### Finding a crystal with a chosen maximum zone-centre phonon frequency without LO shift among crystals that contain indium

Using optB88-vdW in SIESTA, we calculate the maximum zone-centre phonon frequency without LO shift of 10 crystals that contain indium, one at a time, until we find one at 257.82 cm⁻¹ within 10.00 cm⁻¹. For each candidate, the bulk modulus is already known from earlier calculations. The values are collected in the following table.

| candidate | bulk modulus (GPa) |
|---|---|
| InCuCl4 (C2/m) | 24.6 |
| Ga3InSe2S2 (P3m1) | 31.3 |
| GaInS2 (P-6m2) | 34.6 |
| InCuBr4 (C2/m) | 22.1 |
| In4Sb3P (P-43m) | 41.6 |
| In2SbP (P3m1) | 44.3 |
| In2SeS (R3m) | 29.8 |
| Y2InN3 (P-3m1) | 156.3 |
| GaInS2 (R3m) | 30.4 |
| InBSbP (R3m) | 67.7 |

Among crystals that contain indium, a higher bulk modulus usually goes with a higher maximum zone-centre phonon frequency without LO shift, according to earlier results. This helps us decide which candidate to try next.

1. Starting with InBSbP, we find a maximum zone-centre phonon frequency without LO shift of 662.50 cm⁻¹.
2. The value lies above the target, so we turn to InCuBr4, whose bulk modulus of 22.1 GPa is lower. It comes out at 198.81 cm⁻¹.
3. A straight line through the last two results puts the target at a bulk modulus of about 27.9 GPa. Of the candidates left, In2SeS comes nearest (29.8 GPa), and it gives 256.70 cm⁻¹.

This is the crystal we were looking for.